# Screening crystals of space group P4/nmm by their minimum direct gap

In this example we ask which of 9 crystals of space group P4/nmm has a minimum direct gap of 5.09 eV, within 0.20 eV. The minimum direct gap is calculated for one candidate at a time, using LDA in FLEUR. Before these calculations were made, the structures were relaxed with r2SCAN. Before we begin, we collect the known values of mean atomic mass for all candidates in a table.

```
candidate	mean atomic mass (u)
SrCuTeF	74
CsMnBi	132
RbMnBi	116
LaCuSeO	74
BaBrF	79
BaClF	64
BaIF	94
Pb2SeS	131
CaMgBiF	73
```

To choose among the candidates, we can draw on earlier results for crystals of space group P4/nmm. In these, crystals with a higher mean atomic mass mostly have a smaller minimum direct gap.

Our starting candidate is Pb2SeS, whose minimum direct gap is found to be 0.26 eV.

The result lies below the target. We therefore turn to BaClF, which has a lower mean atomic mass of 64 u, and obtain 5.14 eV.

Its value matches the target of 5.09 eV within the tolerance, so this crystal is the one we sought.